The task is to find the share of Al replaced by Sc at which the transverse speed of sound of AlN (wurtzite) reaches 4.6 km/s, within 0.1 km/s. This is determined by calculations with PBEsol in VASP 6.6.1. Calculations are available only at the following settings: 0, 25, 50 and 75 %.

The first run, at 0 %, gives 6.1 km/s. Because the first run was made at an end setting and gave a value above the target, the search can continue on one side only. The next run uses 25 % and gives 4.9 km/s. The result moved toward the target without reaching it, so the setting is taken further to 75 %, giving 4.5 km/s. The result is within the tolerance, so no further runs are needed. Total: three runs. For exactly 4.6 km/s, interpolation between the runs gives a setting of about 62.5 %.